We want to know the biaxial strain in the (001) plane at which MnZn (CsCl type) has an in-plane stress of -0.18 GPa, to within 0.04 GPa. The runs below were done with r2SCAN in the unnamed plane-wave code. Results can be looked up for the settings -1.6, -0.8, +0.8 and +1.6 %, but not for any intermediate setting.

A first calculation at -0.8 % yields -0.08 GPa.

At this point the result is too high. It is known that more stretching needs more tensile stress. The search therefore continues with -1.6 %, and the value becomes -0.21 GPa.

With this result the target of -0.18 GPa is met, and the search ends.

Between the runs, the value should pass exactly -0.18 GPa at about -1.415 %, judging by interpolation.